This search covers 11 crystals that contain scandium. The target bulk modulus is 200 GPa, with a tolerance of 4 GPa. One candidate at a time is calculated with PBEsol, using the unnamed plane-wave code. The volume per atom of every candidate is known from earlier calculations. It is shown below.

<table>
<tr><th>candidate</th><th>volume per atom (Å³)</th></tr>
<tr><td>La2ScAlO6 (C2/m)</td><td>11.9</td></tr>
<tr><td>ScGa3C3 (P6_3/mmc)</td><td>11.9</td></tr>
<tr><td>Sc2ZrN3 (P-3m1)</td><td>11.3</td></tr>
<tr><td>Sc2InN3 (I4/mmm)</td><td>11.6</td></tr>
<tr><td>ScWO4 (Cmmm)</td><td>11.5</td></tr>
<tr><td>Lu2ScAlO6 (C2/m)</td><td>11.0</td></tr>
<tr><td>Sc4AlInN6 (Cmmm)</td><td>11.0</td></tr>
<tr><td>LiScRhSb (F-43m)</td><td>16.1</td></tr>
<tr><td>Sc2AlGaN4 (I-4)</td><td>12.5</td></tr>
<tr><td>Sc3O (P6_322)</td><td>17.3</td></tr>
<tr><td>Sc2AlN3 (I4/mmm)</td><td>10.3</td></tr>
</table>

Among crystals that contain scandium, a larger volume per atom mostly goes with a lower bulk modulus. Earlier results show this. We use it to choose the next candidate.

Sc2ZrN3 is the first candidate. It gives a bulk modulus of 231 GPa. The value is too high. We therefore choose a crystal with a larger volume per atom. That crystal is La2ScAlO6, with 11.9 Å³. It gives 179 GPa. By a straight line through the last two results, the target lies near a volume per atom of 11.7 Å³. We take Sc2InN3, whose volume per atom of 11.6 Å³ is closest among those left. It gives 199 GPa. The value meets the target of 200 GPa. The search ends with this crystal.